Runs with r2SCAN in VASP are used to find the strain along [1-100] under uniaxial stress that brings the density of Mg4Zn3O7 (R-3m) to 5.089 g/cm³, within 0.008 g/cm³. Calculations are available only at -1.5, 0, +1.5 and +3 %.

The first run, at 0 %, gives 5.075 g/cm³.

So far the result is too low, and stretching a crystal usually lowers its density. The search therefore continues with -1.5 %, giving 5.114 g/cm³.

The search ends without a match. Settings -1.5 % and 0 % are neighbours whose results enclose 5.089 g/cm³, yet both miss the tolerance. The best available is 0 % (5.075 g/cm³), and interpolating between the two gives about -0.5 %.